Take HfSnS4 (Cmmm). We change its pressure until the lattice parameter a is 8.56 Å, within 0.01 Å. The calculations are PBE, done in VASP 6.6.1. The catch is that runs exist for 0, 0.5, 1 and 1.5 GPa and for nothing in between.

The search begins at 1 GPa, which gives 8.52 Å.

The value came out too low. What we know is that pressure usually shortens the lattice parameters. So 0 GPa is the sensible next step. It gives 8.56 Å.

This is close enough to 8.56 Å. We are done, after two runs.